## Screening crystals that contain indium for one particular mean nearest-neighbour distance

Among 13 crystals that contain indium, we look for a mean nearest-neighbour distance of 2.3885 Å, within 0.0400 Å. Calculations with LDA in SIESTA handle one candidate at a time. The mean atomic mass of each candidate is known in advance, as the table shows:

| candidate | mean atomic mass (u) |
|---|---|
| RbBaInP2 (P-4m2) | 79.91 |
| NbInO4 (C2/m) | 45.29 |
| In4As3N (P-43m) | 87.26 |
| GaInAs2 (R3m) | 83.60 |
| In8Te3Se3S2 (Pm) | 100.15 |
| In2AsP (P-4m2) | 83.88 |
| In3SbTe6 (R3m) | 123.18 |
| GaInTeS (Pmn2_1) | 86.05 |
| InTlS2 (P6_3/mmc) | 95.83 |
| ScAlGaInO6 (R3) | 35.25 |
| In3Ir2 (P-3m1) | 145.78 |
| In4AsN3 (Amm2) | 72.03 |
| Ga2In2SeS3 (Cm) | 68.03 |

Among crystals that contain indium, a higher mean atomic mass usually goes with a larger mean nearest-neighbour distance. The search uses this as a guide. First up is In4AsN3, with a result of 2.2194 Å. That is too low, so the next candidate should have a higher mean atomic mass. The choice is In4As3N, whose mean atomic mass is 87.26 u. It gives 2.3783 Å. This crystal matches 2.3885 Å closely enough. The search is over.